### Locating a crystal with a given density among crystals that contain platinum

Here the search runs over 12 crystals that contain platinum, seeking a density of 16.093 g/cm³ within 0.500 g/cm³. We compute one candidate at a time, with vdW-DF-C09 in SIESTA 5.4.2. We already have the mean atomic mass for all candidates. These values are listed here.

| candidate | mean atomic mass (u) |
|---|---|
| FePt (R-3m) | 125.46 |
| Ni3Pt3Sn2 (P-4m2) | 124.84 |
| PtIr (R-3m) | 193.65 |
| NiPtRuSi6 (P3m1) | 58.15 |
| PdPt (P4/mmm) | 150.75 |
| PtSi2 (fluorite) | 83.75 |
| HfPtSe2S2 (C2/m) | 99.27 |
| HfPtSi (half-Heusler) | 133.89 |
| Pt2IrTe6 (C2/m) | 149.78 |
| Al6CuPt3Rh2 (Cmmm) | 84.71 |
| PtSnSeS3 (P3m1) | 81.49 |
| InPt7 (Fm-3m) | 185.05 |

The choice is guided by what earlier results show for crystals that contain platinum, namely that a higher mean atomic mass mostly comes with a higher density.

1. The first candidate is PtIr, with a density of 21.972 g/cm³.
2. To bring the value down, we pick PdPt, whose mean atomic mass of 150.75 u is lower. This yields 16.882 g/cm³.
3. The linear estimate from the last two results places the target near a mean atomic mass of 144.10 u. The closest remaining candidate is Pt2IrTe6, at 149.78 u, which yields 10.007 g/cm³.

There is no match, then. According to both the search rule and the results in hand, the crystal we want ought to have a mean atomic mass somewhere between 149.78 u and 150.75 u. None of the untried candidates lies between those values. Of everything computed, PdPt came closest, at 16.882 g/cm³.